Finding the strain along [0001] under uniaxial stress at which YbMg2BiSb (P3m1) reaches a set minimum direct gap

Problem: at which strain along [0001] under uniaxial stress does the minimum direct gap of YbMg2BiSb (P3m1) reach 0.795 eV, within 0.008 eV? Calculations with PBE in VASP answer this. Only the following settings are available: -2.25, -1.5, -0.75 and 0 %.

A first calculation at −2.25 % yields 0.773 eV. Result of the first run: too low, at an extreme setting. That leaves the settings on one side only. Next: −1.5 %, which gives 0.813 eV. The target of 0.795 eV lies between the results for −2.25 % and −1.5 %, which are neighbouring settings, but neither result is within the tolerance. The closest is −1.5 %, with 0.813 eV. A straight line between the two results reaches the target at about −1.84 %.